# FeNi (P4/mmm): choosing the shear strain between [110] and [001] to reach a given maximum zone-centre phonon frequency without LO shift

The question here is at which shear strain between [110] and [001] the maximum zone-centre phonon frequency without LO shift of FeNi (P4/mmm) reaches 312.3 cm⁻¹, within 0.6 cm⁻¹. I answered it with PBEsol calculations in VASP 6.6.1. I could run the calculations only at the following settings: 0, +1.8, +3.6 and +5.4 %.

I began at 0 %, which gave 300.0 cm⁻¹. At the extreme setting used first, the result came out too low. This left settings on one side only, and the following run, at +1.8 %, gave 301.6 cm⁻¹. The direction was correct, the distance not. At +3.6 %, further along, the result was 305.8 cm⁻¹. The last two runs, joined by a straight line, point to about +6.4 %. I therefore calculated at +5.4 % and obtained 312.2 cm⁻¹. The result meets the target of 312.3 cm⁻¹ within the tolerance, which ended the search after four runs.